### Tuning the band gap of HfSiGe2O8 (P3) by biaxial strain in the (0001) plane

Task: find the biaxial strain in the (0001) plane at which HfSiGe2O8 (P3) has a band gap of 5.45 eV (tolerance 0.02 eV). Method: HSE06@PBE, in GPAW. Structural relaxation was done separately, with PBE. Only the settings -1.2, 0, +1.2 and +2.4 % are available for calculation.

The first run is at -1.2 % and gives 5.48 eV.

Since the first run already sat at an end of the range and came out too high, every remaining candidate lies on one side of it. Next: 0 %. Result: 5.40 eV. The target 5.45 eV falls between the results for -1.2 % and 0 %, which are adjacent settings. Both miss the tolerance. Closest: -1.2 %, at 5.48 eV. A straight line between the two results crosses the target near -0.7 %.